This search looked for a crystal among 10 films with (11-20) faces that contain phosphorus whose electron affinity came to 5.22 eV within 0.07 eV, calculating each candidate in turn with PBEsol in CP2K. The crystal structures had been relaxed beforehand with r2SCAN.

Before the search, the band gap of each candidate was known from earlier calculations. The values were these.

| candidate | crystal structure | film | band gap (eV) |
|---|---|---|---|
| AlGaIn3P5(11-20) | R3m | 4.0 Å | 1.9 |
| Al5As3P2(11-20) | R3m | 5.9 Å | 0.3 |
| Ga2In3As3P2(11-20) | R3m | 4.1 Å | 1.7 |
| SrCaCu2P2(11-20) | P-3m1 | 8.0 Å | 0.7 |
| Ga3In2As4P(11-20) | R3m | 4.1 Å | 1.6 |
| Al2In3As3P2(11-20) | R3m | 6.2 Å | 0.6 |
| Al2PN(11-20) | R3m | 8.7 Å | 0.7 |
| CaZn2P2(11-20) | P-3m1 | 8.0 Å | 1.3 |
| In3P2N(11-20) | P3m1 | 5.9 Å | 0.5 |
| Al3Ga2Sb4P(11-20) | R3m | 8.5 Å | 0.7 |

The choice of candidates followed earlier results for films with (11-20) faces that contain phosphorus, in which a larger band gap mostly came with a smaller electron affinity.

1. Al2PN(11-20) was calculated first and gave 4.43 eV.
2. The value lay below the target. Al5As3P2(11-20), with a smaller band gap of 0.3 eV, was calculated next and gave 5.25 eV.

This was the crystal that had been looked for, and the search ended.